# Determination of the biaxial strain in the (0001) plane that yields a target minimum direct gap in AlB2N3 (P6_3mc)

Calculations with PBEsol in Quantum ESPRESSO are used to find the biaxial strain in the (0001) plane at which the minimum direct gap of AlB2N3 (P6_3mc) is 5.03 eV, within 0.01 eV. Calculations can be carried out only at -0.5, 0, +0.5 and +1 %.

A first calculation at 0 % gives 4.88 eV.

This is too low, and a single run does not show in which direction to move. A second run is therefore made at +1 %, giving 5.02 eV.

With 5.02 eV at +1 %, the target of 5.03 eV is met, after two runs.